Task: find the strain along [001] under uniaxial stress at which the volume per atom of ScInN2 (P4/mmm) reaches 12.441 Å³, within 0.007 Å³. Each run calculates the volume per atom with SevenNet-0 in SevenNet. The available settings are 0, +1, +2 and +3 %. Runs at other settings are not possible.

A first run at +2 % yields 12.387 Å³.

The value is too low, and stretching a crystal usually gives it more volume. The next setting is therefore +3 %, with a result of 12.437 Å³.

This meets the target 12.441 Å³ within the tolerance. The search ends here, after two runs.